### Adjusting the share of Li replaced by Ag to reach a wanted density in Li (fcc)

The density of Li (fcc) depends on the share of Li replaced by Ag. We look for the share of Li replaced by Ag at which it equals 8.6 g/cm³, within 0.5 g/cm³. All runs use r2SCAN+D4 in VASP. The calculations are limited to the settings 0, 25, 50, 75 and 100 %.

We begin at 100 %. The result is 10.5 g/cm³.

The first setting lies at the end of the range. Its value is too high. So the search continues on the one side that is left, with 50 %. This gives 6.2 g/cm³.

We draw a straight line through the last two results. It meets the target near 78 %. We run at 75 %, the closest setting, and get 8.4 g/cm³.

This is within the tolerance. The search ends here.

All runs from this exercise are collected in the following table. The order is the order of calculation.

| share replaced (%) | density (g/cm³) |
|---|---|
| 100 | 10.5 |
| 50 | 6.2 |
| 75 | 8.4 |